This section looks for the biaxial strain in the (001) plane that gives Cs2GePbI6 (Fm-3m) a volume per atom of 44.13 Å³, allowing a tolerance of 0.10 Å³. The calculations were carried out with PBEsol in the unnamed code. In practice, runs were possible at the following settings and no others: 0, +1, +2 and +3 %.

The first run, at +1 %, gives 44.85 Å³. It is known that stretching a crystal usually gives it more volume. As the result up to this point was too high, this pointed towards 0 %, which gave 44.08 Å³. This is within the tolerance, so the search ended here. Interpolation between the runs places exactly 44.13 Å³ at about +0.06 %.